At which biaxial strain in the (0001) plane does SiO2 (P6_422) have a mean nearest-neighbour distance of 1.617 Å, within 0.001 Å? This is determined with rigid-ion Morse calculations in LAMMPS 22 Jul 2025. Permitted settings for the runs are 0, +1.5, +3 and +4.5 %. Intermediate values are not available.

Starting at 0 % gives 1.601 Å. The value is too low. Since stretching a crystal usually moves its atoms apart, the next run uses +3 %, which gives 1.612 Å. The last two runs, joined by a straight line, meet the target at roughly +4.4 %. The next run is at +4.5 %: 1.617 Å. That meets the target within the tolerance. The search stops here after three runs.